The question here is at which strain along [0001] under uniaxial stress the transverse strain of Si2Ge3Sn (P3m1) reaches 0.094 %, within 0.020 %. We answer it with r2SCAN calculations in the unnamed plane-wave code. Runs can be done at -1, -0.5, +0.5 and +1 %, but not at any setting in between or beyond.

We start at -1 % and get 0.174 %. The current result is too high. Given that a crystal that is stretched in one direction usually shrinks across it, the setting -0.5 % is the sensible next step, and it yields 0.086 %.

That falls close enough to 0.094 %, and the search is done. Exactly 0.094 % would correspond to about -0.545 %, interpolating between the runs.